Target: a volume per atom of 14.07 Å³ for TaNbMoSi6 (P2), with a tolerance of 0.01 Å³. We vary the strain along [001] under uniaxial stress and calculate each case with PBEsol in VASP 6.6.1. Any run has to use one of -1, 0, +1 and +2 %. Settings in between are not available.

The first run, at 0 %, gives 13.98 Å³.

So far the result is too low. The physics helps here: stretching a crystal usually gives it more volume. Following that, we run +1 % and obtain 14.07 Å³. This is close enough to 14.07 Å³, within the tolerance. The search ends after two runs.